At which share of As replaced by Sb does the bulk modulus of Al7As4P3 (C2) reach 69.9 GPa, within 0.5 GPa? Calculations with PET-OMat-S in UPET 0.3.1 answer this. Each candidate setting must come from this list: 25, 50, 75 and 100 %.

At 75 %, the calculation returns 64.1 GPa. We are below the target but cannot yet tell which way to move, so the next run uses 100 % and returns 60.9 GPa.

Fitting a straight line to the last two runs, we expect the target at about 30 %. The run at 25 %, the nearest setting, returns 69.9 GPa. This one is within the tolerance, and the search finishes.